### Which of the crystals of space group P4/nmm has the wanted mean nearest-neighbour distance

Among 14 crystals of space group P4/nmm, a crystal with a mean nearest-neighbour distance of 3.1481 Å, within 0.0300 Å, is sought. Each mean nearest-neighbour distance comes from a PBE calculation in the unnamed code, done one candidate after another.

Known values of mean atomic mass for all candidates are as follows.

\begin{tabular}{lr}
\hline
candidate & mean atomic mass (u) \\
\hline
ZrIrP2 & 86.3 \\
LaMgBiSb & 123.5 \\
LaCuSO & 62.6 \\
YPt2SnP & 125.8 \\
TiCo & 53.4 \\
ZrNiP2 & 53.0 \\
LuClO & 75.5 \\
CoPt & 127.0 \\
CoNiSi4 & 38.3 \\
MgScBiSb & 100.0 \\
GaInN2 & 53.1 \\
YCdPt2P & 124.5 \\
PrSbTe & 130.1 \\
LaHS & 57.3 \\
\hline
\end{tabular}

In earlier results for crystals of space group P4/nmm, crystals with a higher mean atomic mass mostly show a larger mean nearest-neighbour distance, and the candidates are chosen accordingly.

For the first candidate, CoNiSi4, the result is 2.3133 Å. Since the result is too low, PrSbTe is chosen for its higher mean atomic mass (130.1 u). It gives 3.1717 Å. That value lies within the tolerance, and the search among crystals ends here after two runs.